Crystals of space group P6_3/mmc: search for a set bulk modulus

Among 12 crystals of space group P6_3/mmc, a crystal with a bulk modulus of 41.53 GPa, within 6.00 GPa, was sought. Candidates were calculated one after another with PBEsol in VASP.

The following table gives the volume per atom of the candidates, as found in earlier calculations.

| candidate | volume per atom (Å³) |
|---|---|
| K3Sb | 41.9 |
| Cs2S | 36.4 |
| Hf2InN | 16.3 |
| SrAl2P2 | 22.4 |
| Nb2AlN | 13.7 |
| ScInSe3 | 26.2 |
| Mg3Cd | 21.1 |
| CsNa2 | 53.9 |
| LaZnPd2 | 19.7 |
| LiNbS2 | 15.4 |
| KCuTe | 28.0 |
| CaSe | 31.1 |

Among crystals of space group P6_3/mmc, a larger volume per atom had mostly gone with a lower bulk modulus in earlier results, and the candidates were chosen accordingly.

The search started with Cs2S, for which the result was 18.63 GPa. The value lay below the target. CaSe, with a smaller volume per atom of 31.1 Å³, was calculated next and gave 40.15 GPa. This crystal met the tolerance, and the search stopped after two runs.